**The biaxial strain in the (100) plane that gives PdPt3Si3Ge (Pm) a chosen density**

For PdPt3Si3Ge (Pm), the density depends on biaxial strain in the (100) plane. The aim is a value of 11.80 g/cm³, within 0.01 g/cm³. The calculations are done with PET-OMAD-S in UPET. The settings at which a calculation may be performed are restricted to -1.5, -1, -0.5 and 0 %.

At 0 %, the first run yields 11.66 g/cm³.
So far the result was too low. It is known that stretching a crystal usually lowers its density. That pointed to -0.5 % as the next setting. The run gave 11.71 g/cm³.
A linear estimate from the last two runs points to about -1.40 %. The run at -1.5 % is the nearest possible. Its value is 11.80 g/cm³.
The target is 11.80 g/cm³, and this is within the tolerance. We stop here.